Using PET-OMat-S+D3(BJ) in UPET 0.3.1, I searched for the biaxial strain in the (100) plane at which Cu2ZnSnSe4 (I-42m) has a density of 5.683 g/cm³, to within 0.005 g/cm³. The available runs cover -1.5, -0.75, 0, +0.75 and +1.5 % and nothing in between.

The first run, at 0 %, gives 5.694 g/cm³. With the value too high, I used what is known from physics: stretching a crystal usually lowers its density. That pointed me to +0.75 %, and the run gave 5.668 g/cm³. The search ends without a match. The target, 5.683 g/cm³, falls between the results for the neighbouring settings 0 % and +0.75 %, and neither of them is close enough. I list 0 % as the nearest, with 5.694 g/cm³. Interpolating linearly between the two, I would expect the target at about +0.32 %.